Using GPAW 26.7.0 with PBE, we vary the biaxial strain in the (001) plane for LiAlAg2 (P4/mmm) until its density comes to 6.422 g/cm³, within 0.006 g/cm³. The available runs cover 0, +0.5, +1 and +1.5 % and no other settings.

A first run at 0 % yields 6.458 g/cm³. The current result is too high, and stretching a crystal usually lowers its density. The search accordingly continues with +0.5 % and obtains 6.420 g/cm³. The result is close enough to 6.422 g/cm³, and no further runs are needed. By interpolation, the setting for exactly 6.422 g/cm³ lies near +0.474 %.